For MnFe3Ni4 (I4/mmm), we seek the strain along [001] under uniaxial stress at which the mean nearest-neighbour distance comes to 2.508 Å within 0.001 Å, using MEAM calculations in LAMMPS 22 Jul 2025. Calculations are available only at 0, +0.5, +1 and +1.5 %, so the answer must be chosen from these settings.

In the first run, at +1 %, the value obtained is 2.512 Å. The value is above the target. As a single point gives no direction, the next run is at +0.5 %, which yields 2.516 Å. A linear estimate places the target at about +1.50 %. At +1.5 %, the nearest available setting, the result is 2.508 Å. The target of 2.508 Å is thereby reached within the tolerance, after three runs in total.